Of 15 crystals of two elements, one is sought whose volume per atom comes to 14.26 Å³, within 1.00 Å³. Each candidate is calculated in turn with PBE in VASP.

The mean atomic mass of each candidate is already known:

```json
[
  {"candidate": "ZrH2", "structure": "fluorite", "mean atomic mass (u)": 31},
  {"candidate": "Ru2W", "structure": "antifluorite", "mean atomic mass (u)": 129},
  {"candidate": "AuB3", "structure": "R32", "mean atomic mass (u)": 57},
  {"candidate": "CsBi3", "structure": "Cu3Au type", "mean atomic mass (u)": 190},
  {"candidate": "P2C3", "structure": "R32", "mean atomic mass (u)": 20},
  {"candidate": "Al5N", "structure": "R3m", "mean atomic mass (u)": 25},
  {"candidate": "NbC2", "structure": "P4/nmm", "mean atomic mass (u)": 39},
  {"candidate": "TiTa7", "structure": "Cmmm", "mean atomic mass (u)": 164},
  {"candidate": "VSi", "structure": "CsCl type", "mean atomic mass (u)": 40},
  {"candidate": "ZnS3", "structure": "Im-3m", "mean atomic mass (u)": 40},
  {"candidate": "SmH3", "structure": "Cu3Au type", "mean atomic mass (u)": 38},
  {"candidate": "Cr2W", "structure": "P6/mmm", "mean atomic mass (u)": 96},
  {"candidate": "Mn3B4", "structure": "Cm", "mean atomic mass (u)": 30},
  {"candidate": "CaCl", "structure": "wurtzite", "mean atomic mass (u)": 38},
  {"candidate": "IrS", "structure": "zinc blende", "mean atomic mass (u)": 112}
]
```

Earlier results for crystals of two elements show that those with a higher mean atomic mass mostly have a larger volume per atom. This guides the choice among the candidates.

Starting with SmH3, the result is 9.89 Å³. The result is too low. A crystal with a higher mean atomic mass follows, AuB3 at 57 u, and gives 10.09 Å³. The value is too low. With a higher mean atomic mass of 96 u, Cr2W is next and gives 13.57 Å³. This crystal meets the target of 14.26 Å³ within the tolerance and is the one that was looked for.